We want a crystal with a density of 7.62 g/cm³, within 0.50 g/cm³, from a list of 11 crystals of two elements. Method: PBE, program: SIESTA, one candidate per run. Known mean atomic mass values for the candidates:

| candidate | structure | mean atomic mass (u) |
|---|---|---|
| Si3Sn | Fmm2 | 51 |
| K3Bi | P6_3/mmc | 82 |
| ZrO2 | Pbcn | 41 |
| ZnAu3 | Cu3Au type | 164 |
| Al3Ag | Cmmm | 47 |
| NiSb2 | Pnnm | 101 |
| TaGa3 | I4/mmm | 98 |
| Mg3Sn | Cu3Au type | 48 |
| Mn5Si3 | P6_3/mcm | 45 |
| LuPt3 | Cu3Au type | 190 |
| GaP | wurtzite | 50 |

The choice is guided by earlier results for crystals of two elements, where a higher mean atomic mass mostly came with a higher density. ZnAu3 goes first and gives 15.76 g/cm³. Since the value exceeds the target, the next candidate is K3Bi, whose mean atomic mass is lower at 82 u. Its result is 3.12 g/cm³. Going by a linear estimate, the target sits at a mean atomic mass of about 111 u. We ran NiSb2 (101 u), the closest left, and got 7.63 g/cm³. That settles it: this is the crystal we were looking for.